## Finding the thickness of a film with (110) faces at which Ge2N2O (Cmc2_1) has a desired electron affinity

To establish the thickness of a film with (110) faces at which the electron affinity of Ge2N2O (Cmc2_1) equaled 3.527 eV to within 0.010 eV, a series of PBE0@PBE calculations was run in GPAW. All calculations used structures previously relaxed with r2SCAN. Only the settings 4.9, 9.8, 14.8 and 19.7 Å were available for the calculations.

We started at 9.8 Å and obtained 3.632 eV. As the value lay above the target and its dependence on the setting was not yet known, a second point at 19.7 Å was calculated. It gave 3.532 eV. The target of 3.527 eV was thus met within the tolerance, and no further runs were made.